**Target mean nearest-neighbour distance in crystals of two elements**

The task is to find, among 11 crystals of two elements, one with a mean nearest-neighbour distance of 2.29 Å, within 0.02 Å. Candidates are calculated one by one with r2SCAN in VASP. For guidance, here is the known mean atomic mass of each candidate:

```
candidate	structure	mean atomic mass (u)
Cr3Sn	Pm-3n	69
Ni2Si	antifluorite	48
Au3Pt	Cu3Au type	196
Ta3W2	Fmmm	182
TeS3	Im-3m	56
SrPb3	Cu3Au type	177
GeC	Pm	42
TlAs	zinc blende	140
In4Br7	R-3m	93
ZrNi2	cubic Laves	70
Pt3Te4	R-3m	157
```

The choice is guided by earlier results. For crystals of two elements, a higher mean atomic mass mostly means a larger mean nearest-neighbour distance.

The first candidate is TeS3. Its mean nearest-neighbour distance comes out at 2.75 Å. Too high. Next comes GeC, whose mean atomic mass is lower at 42 u. Its result is 1.80 Å. The last two results, joined by a straight line, suggest a mean atomic mass of about 49 u. Next is Ni2Si, whose mean atomic mass of 48 u comes nearest. It gives 2.28 Å. The result matches the target within the tolerance. The search ends with this crystal after three runs.